Using PBEsol in the unnamed code, I looked for the uniaxial strain along x at which the volume per atom of MoTe2 (P6_3/mmc) equals 23.39 Å³ to within 0.03 Å³. The settings available to me were limited to 0, +1.8, +2.4 and +3 %.

At 0 %, the result is 22.69 Å³. So far the value was too low. It is well established that stretching a crystal usually gives it more volume, so the next setting to try was +2.4 %, and it gave 23.23 Å³. Drawing a straight line through the last two results, I expect the target near +3.11 %. I ran the closest available setting, +3 %, and got 23.37 Å³. That is close enough to the target of 23.39 Å³, so the search ends after three runs.